Goal: among 12 crystals of two elements, find one with a density of 7.856 g/cm³ within 0.200 g/cm³. Each candidate is calculated in turn with PBE+D3(BJ) using VASP 6.6.1.

Each candidate's mean atomic mass is known in advance and listed below.

| candidate | structure | mean atomic mass (u) |
|---|---|---|
| SnSe | P2_1/m | 98.84 |
| HSe | P3_121 | 39.99 |
| BiAs | P-3m1 | 141.95 |
| TiAs | P6_3/mmc | 61.39 |
| RbCl | rock salt | 60.46 |
| MnPt | P4/mmm | 125.01 |
| BaSi | Cmcm | 82.71 |
| WS2 | C2/m | 82.65 |
| BiSb | C2 | 165.37 |
| BeTe | Pmmn | 68.31 |
| SnSe | zinc blende | 98.84 |
| S3O | Cu3Au type | 28.04 |

Among crystals of two elements, earlier results show that a higher mean atomic mass mostly goes with a higher density, and the choice follows this.

With BiSb as the starting point, the result is 8.452 g/cm³. That is too high, so a crystal with a lower mean atomic mass is next: BiAs, whose mean atomic mass is 141.95 u. It gives 7.693 g/cm³. With a result matching 7.856 g/cm³, this crystal is the one looked for. It took two runs.